Calculations with GFN1-xTB in tblite 0.8.0 serve to locate the biaxial strain in the (0001) plane at which Si5Sn (P3m1) reaches a strain normal to the plane of −0.43 %, within 0.05 %. Runs are possible at -1, -0.5, +0.5 and +1 % only, so the answer has to be one of these settings.

At +1 %, the first run yields −0.55 %. So far the result is too low, and because a crystal that is stretched in a plane usually gets thinner across it, the search moves to −0.5 %. There the calculation gives 0.30 %.

Between −0.5 % and +1 % the value crosses the target. The next run, at +0.5 %, gives −0.28 %. Between +0.5 % and +1 %, two neighbouring settings, the result passes through −0.43 %, but neither one lies within the tolerance. The nearest result is −0.55 % for +1 %. A straight line between them would reach the target at roughly +0.78 %.